The biaxial strain in the (0001) plane at which the density of Ru4Si3Ge (R3) reaches 8.75 g/cm³, within 0.01 g/cm³, is determined from calculations with PBEsol in ABINIT 10.8.3. Runs can be carried out at 0, +0.5, +1 and +1.5 % and at no other settings.

Starting at +1.5 %, the calculation yields 8.64 g/cm³. The last value was found to be too low. This points to the side of +1 %, because stretching a crystal usually lowers its density, and a value of 8.70 g/cm³ was obtained with that setting. The last two runs define a straight line that meets the target near +0.58 %. The closest setting that can be used is +0.5 %, which gives 8.76 g/cm³. The target value, 8.75 g/cm³, is thus reached within the tolerance, and the search was stopped.